I wanted to find the strain along [110] under uniaxial stress at which ZnCu2GeSe4 (I-4) has a volume per atom of 21.577 Å³, give or take 0.010 Å³, and used PBEsol in SIESTA 5.4.2 to get there. I can only run the calculations at -3, -2, -1 and 0 %, so the answer has to come from one of those settings.

I started at 0 % and got 21.807 Å³.
The current value is too high. I went to -1 % because stretching a crystal usually gives it more volume, and that run returned 21.736 Å³.
A straight line through the last two runs reaches the target at about -3.2 %. The nearest setting I can use is -3 %, which gives 21.579 Å³.
So -3 % does it, with 21.579 Å³, close enough to 21.577 Å³. It took three runs.

Here are all the runs I just described, in the order I made them:

```
strain (%)  volume per atom (Å³)
0                         21.807
-1                        21.736
-3                        21.579
```